Among 13 crystals of three elements, one with a minimum optical phonon frequency of 63.40 cm⁻¹ (tolerance 5.00 cm⁻¹) is sought. Each candidate is calculated in turn with PBEsol in GPAW. From earlier calculations, the candidates have the following volumes per atom.

```
candidate,structure,volume per atom (Å³)
NbAl5Co4,P4/mmm,12.317
AlBiSb2,P-4m2,35.172
InCuO2,P6_3/mmc,13.647
Na2BrCl,P4/mmm,24.013
MgSnN2,R3m,14.027
CaLiPb2,F-43m,27.545
AlCu2Ru,P-3m1,12.815
CdHg2Se3,P3m1,28.714
RbYS2,R-3m,26.378
Cd2SeS,P4/mmm,20.916
Hf3TaC4,Pm-3m,11.919
CsICl2,R-3m,34.154
TaW2Mo,P4/mmm,16.008
```

For crystals of three elements, earlier results link a larger volume per atom mostly to a lower minimum optical phonon frequency. The next candidate is picked accordingly.

1. For RbYS2, tried first, the minimum optical phonon frequency comes out at 78.32 cm⁻¹.
2. Too high. Next is CdHg2Se3, whose volume per atom is larger (28.714 Å³). Result: 21.31 cm⁻¹.
3. Linear estimate from the last two results: volume per atom about 26.989 Å³. Closest remaining: CaLiPb2 at 27.545 Å³, result 67.41 cm⁻¹.

This is the crystal sought. The search took three runs.